Using PBE+D3(BJ) in VASP 6.6.1, we calculate the minimum direct gap of one candidate at a time, looking among 11 crystals of space group P2_1/c for one that gives 1.52 eV within 0.09 eV.

Each candidate's mean atomic mass is known in advance and appears in the table.

<table>
<tr><th>candidate</th><th>mean atomic mass (u)</th></tr>
<tr><td>AgSb2</td><td>117.13</td></tr>
<tr><td>ZrS2</td><td>51.78</td></tr>
<tr><td>HfSe2</td><td>112.14</td></tr>
<tr><td>Se3Cl2</td><td>61.56</td></tr>
<tr><td>CuTe2Br</td><td>99.66</td></tr>
<tr><td>AuTeI</td><td>150.49</td></tr>
<tr><td>InH3O3</td><td>23.69</td></tr>
<tr><td>ScH3O3</td><td>13.71</td></tr>
<tr><td>K2GeBr6</td><td>70.03</td></tr>
<tr><td>SiSe2</td><td>62.01</td></tr>
<tr><td>Sn5O6</td><td>62.69</td></tr>
</table>

Earlier results for crystals of space group P2_1/c show that those with a higher mean atomic mass mostly have a smaller minimum direct gap. We can use this to guide our choice.

To begin, we take AgSb2, which gives 0.57 eV. We are below the target, so we go to CuTe2Br, whose mean atomic mass of 99.66 u is lower. This gives 0.69 eV. Too low. The next candidate should have a lower mean atomic mass, so we take K2GeBr6, at 70.03 u, and get 0.91 eV. The result is below the target. Following the rule of thumb, we move to a lower mean atomic mass and choose ZrS2 (51.78 u), which gives 1.00 eV. Since the value falls short, we look for a lower mean atomic mass. InH3O3 has 23.69 u, and its result is 3.06 eV. The search is now finished, and it has not found the crystal we were after. From the rule behind the search and the values computed so far, the mean atomic mass should fall between 23.69 u and 51.78 u. Checking the remaining candidates shows that none of them is in this range. The nearest result came from ZrS2, at 1.00 eV.